At which share of W replaced by Au does the density of W (bcc) come to 18.94 g/cm³ within 0.03 g/cm³? This was determined from a series of r2SCAN calculations performed with the unnamed code. Runs are available at 0, 37.5, 62.5, 87.5 and 100 % and at no other settings.

Starting at 100 %, we obtain 18.62 g/cm³. An undershoot at the very first run, which used the outermost setting, leaves a single direction open. Moving one step in that direction, to 87.5 %, gives 18.76 g/cm³.

A straight line through the last two runs reaches the target at about 71 %. The nearest available setting is 62.5 %, which gives 18.96 g/cm³. This meets the target within the tolerance, and the search is therefore complete.